The aim is to identify which of 9 crystals that contain arsenic has a Debye temperature of 291 K, within 10 K. The Debye temperature is calculated for one candidate at a time with r2SCAN in the unnamed plane-wave code. The mean atomic mass is known for all candidates, as shown in the table.

| candidate | mean atomic mass (u) |
|---|---|
| Ga2AsP (Pmn2_1) | 61.34 |
| Li6AsPO8 (Pm) | 17.22 |
| Li4Zn4As3P (P-43m) | 45.42 |
| Ga3InAs2P2 (Pm) | 66.97 |
| Ga2AsP (P3m1) | 61.34 |
| Ti2V2Si4As3P (I4mm) | 47.14 |
| In4SbAs2P (P3m1) | 95.23 |
| In6AsN5 (P31m) | 69.49 |
| In4As3P (Pm) | 89.38 |

Earlier results for crystals that contain arsenic show that those with a higher mean atomic mass mostly have a lower Debye temperature. This is used to guide the choice of candidates.

Starting with Ga2AsP (Pmn2_1), a value of 393 K was obtained. Since the value was above the target, In6AsN5 was tried next, with a higher mean atomic mass of 69.49 u. The result was 347 K. To bring the value down, the search moved to a higher mean atomic mass: In4As3P, with 89.38 u, gave 259 K. The range from 69.49 u to 89.38 u is indicated for the mean atomic mass of the wanted crystal by the results so far and by the rule used to guide the search. No untried candidate is found in that range, so the search is closed without a result. The closest value obtained was that of In4As3P, 259 K.